Search among crystals that contain scandium for a specified band gap

To find which of 13 crystals that contain scandium reaches a band gap of 3.129 eV (within 0.100 eV), candidates were run one by one with vdW-DF-C09 in SIESTA.

Below are the candidates with their volume per atom, obtained in earlier calculations.

| candidate | volume per atom (Å³) |
|---|---|
| ScAgGe (P-62m) | 18.14 |
| Sc3ZnO (Pm-3m) | 16.00 |
| ScBiS2 (C2/c) | 24.27 |
| ScTaPb2O6 (Fm-3m) | 13.37 |
| LiScAs2O7 (C2) | 12.50 |
| ScGaO3 (R3c) | 10.75 |
| ScTaO4 (Pc) | 10.68 |
| ScAlCu2O4 (P2/m) | 11.33 |
| ScNbP2Br2 (Pm) | 22.76 |
| Cs2ScAgCl6 (Fm-3m) | 26.83 |
| ScNbP2I2 (Pm) | 26.90 |
| LuScIn2N4 (P2/m) | 12.53 |
| ScTaGe2O6 (Fm-3m) | 12.76 |

Guided by earlier results for crystals that contain scandium, where a larger volume per atom mostly came with a smaller band gap, the search picks candidates accordingly. Starting with LuScIn2N4 gives a band gap of 1.548 eV. Since the result falls short, ScTaO4 is chosen for its smaller volume per atom of 10.68 Å³. Result: 3.064 eV. That matches the target of 3.129 eV, and the search ends after two runs.